**Finding a crystal with a given minimum direct gap among crystals that contain caesium**

Using LDA in GPAW, I calculate the minimum direct gap of 13 crystals that contain caesium one at a time until one reaches 1.21 eV within 0.10 eV. The crystal structures used here had been relaxed beforehand with PBE.

Below, each candidate is listed with its mean atomic mass, which I already have.

\begin{tabular}{lrr}
\hline
candidate & structure & mean atomic mass (u) \\
\hline
CsLaCl4 & R-3m & 68.94 \\
Cs2TlBiBr6 & Fm-3m & 115.86 \\
Cs2LaLuS4 & C2/m & 88.49 \\
CsCaF3 & cubic perovskite & 46.00 \\
Cs3Na2Cl5 & P4/mmm & 62.20 \\
Cs2TlBiI6 & Fm-3m & 144.06 \\
CsPbIBr2 & Pmmm & 125.36 \\
CsPbI2Cl & P4/mmm & 125.87 \\
CsPbCl3 & cubic perovskite & 89.29 \\
Cs3Sb2I9 & P-3m1 & 127.45 \\
Cs2Sn2I3Cl3 & P-4m2 & 99.03 \\
CsPbICl2 & Pmmm & 107.58 \\
CsKPdBr4 & Pmmm & 85.43 \\
\hline
\end{tabular}

In earlier results for crystals that contain caesium, the minimum direct gap mostly went down when the mean atomic mass went up. This guides the search. The search begins with Cs2LaLuS4. Its minimum direct gap is 2.11 eV. Too high, so I move to a higher mean atomic mass and pick CsPbICl2 (107.58 u). The result is 2.71 eV. The rule of thumb fails for CsPbICl2: its result is further from the target. So the mean atomic mass does not settle it, and I keep searching. Because the result is too high, we choose Cs3Sb2I9, whose mean atomic mass of 127.45 u is higher. Its result is 1.51 eV. Above the target. A crystal with a higher mean atomic mass comes next, Cs2TlBiI6 with 144.06 u, giving 1.28 eV. This crystal meets the target, and I end the search.